Screening crystals that contain tellurium for a target band gap

Which of 11 crystals that contain tellurium has a band gap of 1.69 eV, within 0.04 eV? The band gap is calculated for one candidate at a time with r2SCAN in GPAW 26.7.0. Earlier calculations give the following values of formation energy for the candidates.

```
candidate         structure  formation energy (eV/atom)
LiAgTe         half-Heusler                       -0.61
Nb3Te4               P6_3/m                       -0.57
In2TeS                 R-3m                       -0.44
Cu2TeS                 P3m1                       -0.15
LiBiTe2            I4_1/amd                       -0.56
Mg2Ge2Te3Se2S            Cm                       -0.45
Zn3HgTeSe3               Cm                       -0.61
AgInTe2               P-4m2                       -0.37
GaAuTe2                C2/m                       -0.14
HgSnTeS              P4/mmm                       -0.15
WTeO6                  P2/m                       -1.63
```

In earlier results for crystals that contain tellurium, those with a higher formation energy were mostly the ones with a smaller band gap. This is used to pick the next candidate.

1. A first calculation, for Zn3HgTeSe3, yields a band gap of 0.91 eV.
2. Too low. Moving to a lower formation energy, the next choice is WTeO6 (-1.63 eV/atom), which yields 1.70 eV.

That is close enough to 1.69 eV, so the search stops after two runs.